Finding the biaxial strain in the (0001) plane that gives AlGa5P6 (P3m1) a chosen volume per atom

For AlGa5P6 (P3m1), the question is at which biaxial strain in the (0001) plane the volume per atom reaches 20.70 Å³, within 0.03 Å³. Calculations with PBE in the unnamed plane-wave code answer it one run at a time. The calculations can only be carried out at a fixed set of settings, namely -1, -0.5, 0, +0.5 and +1 %.

At 0 %, the starting point, the result is 20.87 Å³. The value so far is too high. Since stretching a crystal usually gives it more volume, the next setting to try is -0.5 %, on the side this points to. It gives 20.70 Å³. The value now falls within the accepted range around the target, so the search is complete after two runs.